You want to know what pressure brings the volume per atom of HfSiC2 (P6_3mc) to 12.46 Å³, give or take 0.03 Å³. I find out with PBEsol in VASP. Keep in mind that the setup allows 0, 2.5, 5, 7.5 and 10 GPa and nothing else.

My first run is at 0 GPa. It gives 12.98 Å³. The value so far is too high. Since pressure lowers the volume per atom, I move to 5 GPa, which gives 12.63 Å³. The linear estimate from the last two runs puts the target at about 7.4 GPa. At 7.5 GPa, the closest setting I can use, the value is 12.47 Å³. That is within the tolerance, and the search stops here.